## Finding a target electron affinity among films with (110) faces

Which of 10 films with (110) faces has an electron affinity of 3.06 eV, within 0.07 eV? We calculate the electron affinity one candidate at a time with r2SCAN+D3(BJ) in VASP. A relaxation with PBEsol provides the crystal structures used here.

From earlier calculations we already know the band gap of every candidate. The table collects these values.

```
candidate     crystal structure                     film  band gap (eV)
HgSe(110)           zinc blende                    6.6 Å            0.9
Hg2TeSe(110)             Pmc2_1                    7.7 Å            0.9
AlAs(110)                     –  14 Å, As at the surface            1.2
MgS(110)              rock salt                    7.3 Å            2.4
CdCN2(110)                I-42d                    6.9 Å            2.9
CdO(110)            zinc blende                   10.7 Å            0.7
AlP(110)            zinc blende                    7.7 Å            1.7
BP(110)             zinc blende                    9.6 Å            0.8
BAs(110)                      –  12 Å, As at the surface            0.4
InP(110)                      –    8 Å, P at the surface            1.6
```

Earlier results on films with (110) faces guide the search. In that group, crystals whose band gap is larger mostly have a smaller electron affinity.

We start with InP(110), which gives 3.85 eV. That is too high, so we take a crystal with a larger band gap: MgS(110), with 2.4 eV. It gives 3.05 eV. The result satisfies the target 3.06 eV, so the search ends here. It takes two runs.